This part concerns Rb3TaO8 (I-42m). Using LDA calculations in the unnamed plane-wave code, I search for the share of Rb replaced by Cs at which its elastic constant C11 is 96 GPa, give or take 1 GPa. I can only run calculations at the following settings: 0, 33.3, 66.7 and 100 %.

My first calculation was at 66.7 %. The result is 84 GPa.

The value is below the target, and with a single point I cannot tell which way to move. I tried 33.3 % next and got 90 GPa.

I kept going in the same direction, to 0 %, since the last step was not large enough. This gave 96 GPa.

This meets the target within the tolerance, so I concluded the search after three runs.